We seek the biaxial strain in the (001) plane that brings the strain normal to the plane of Hg2TeS (P-4m2) to -0.677 %, within 0.100 %, using PBEsol calculations in the unnamed code. Runs can be made only at -1, -0.5, +0.5 and +1 %.

The first run is at -1 % and gives 1.438 %. The value so far is too high. Since a crystal that is stretched in a plane usually gets thinner across it, the next setting is -0.5 %, on the side this indicates. It gives 0.717 %.

The linear estimate is about +0.47 %, and the nearest setting available is +0.5 %. It gives -0.736 %. This is close enough to the target, and the search ends here after three runs.

Table of runs, in the order performed:

\begin{tabular}{lr}
\hline
strain (\%) & normal strain (\%) \\
\hline
-1 & 1.438 \\
-0.5 & 0.717 \\
0.5 & -0.736 \\
\hline
\end{tabular}